Among 9 crystals that contain titanium, we are looking for an effective electron mass of 0.77 mₑ, within 0.01 mₑ, calculating one candidate after another with PBEsol+U in SIESTA. We already have the band gap for all candidates from earlier work, as follows.

```
candidate     structure  band gap (eV)
TiSnPb2O6          P4mm            1.7
Ti2N2O           Cmc2_1            2.2
Sr2ZrTiO6        P4/mcc            2.9
BaCaTi2O6        P4/mmm            2.1
Ba2SrHf2TiO9       Cmmm            2.7
Ba2TiSnO6        P4/mmm            1.6
MgTiO3              R3m            2.1
Ba2SrHfTi2O9       Cmmm            2.4
BaSrZrTiO6        F-43m            2.5
```

Among crystals that contain titanium, a larger band gap has mostly gone with a larger effective electron mass in earlier results, so that is our guide here.

First up is MgTiO3, with an effective electron mass of 0.40 mₑ.

To bring the value up to the target, we chose a crystal with a larger band gap, namely Sr2ZrTiO6 at 2.9 eV. The result is 0.77 mₑ.

This crystal meets the target of 0.77 mₑ, which completes the search.